We look for a crystal among 14 crystals that contain germanium whose effective hole mass is 0.49 mₑ, to within 0.03 mₑ. Each candidate is calculated separately with r2SCAN, using GPAW. The crystal structures had been relaxed with rev-vdW-DF2 before these calculations.

Previous calculations provide the minimum direct gap of all candidates, and we summarise them in the table that follows.

```
candidate          minimum direct gap (eV)
Ge8Te2Se5S (Pm)                       0.82
Ge2SeS (P2_1/m)                       1.26
ScGe2SbS5 (P3m1)                      0.92
Y2Ge2Te5 (P-3m1)                      0.99
Ge2SeS (Pmn2_1)                       1.28
GeBi4Te7 (P-3m1)                      0.62
GeSnO2 (Cmc2_1)                       2.46
Ge2PBr (Pmn2_1)                       1.39
Ge4TeSe3 (P4mm)                       0.60
Ge2BiSbSe5 (P3m1)                     0.38
Ge5Sn3Se5S3 (Pm)                      0.88
GeSnS2 (P4/nmm)                       0.43
Lu2Ge2Te5 (P-3m1)                     0.90
GeSnSeS (Pm)                          1.12
```

To guide the choice, we rely on a trend seen in earlier results for crystals that contain germanium: where the minimum direct gap is larger, the effective hole mass is mostly larger as well.

The first candidate is Ge2SeS (Pmn2_1). Its effective hole mass comes out as 0.30 mₑ.

We are below the target and go to a larger minimum direct gap: the calculation for Ge2PBr, with a minimum direct gap of 1.39 eV, yields 0.41 mₑ.

The result is below the target. We therefore choose a candidate with a larger minimum direct gap, namely GeSnO2 (2.46 eV), and obtain 0.95 mₑ.

The search ran for three runs and did not find the wanted crystal. Both the rule that steered it and the results so far call for a minimum direct gap between 1.39 eV and 2.46 eV. The list of untried candidates contains no crystal with a minimum direct gap in that range. The closest result was that of Ge2PBr, 0.41 mₑ.